The question here is the share of Sn replaced by Ge at which SnSe (rock salt) attains a lattice parameter a of 5.6303 Å, within 0.0200 Å, and it is answered by calculations with rev-vdW-DF2 in VASP. Runs could be performed at 0, 25, 50, 75 and 100 % and at no other settings.

To begin with, a run at 25 % gives 5.9308 Å. This is too high, and one run does not show which way to go, so a second run is made at 0 %. It gives 6.0166 Å. Turning in the other direction, a run at 50 % gives 5.8393 Å. Continuing in the same direction to 75 % gives 5.7432 Å, since the last step did not go far enough. Going further in the same direction, a run at 100 % gives 5.6266 Å. That result is within the tolerance, and no further runs were needed.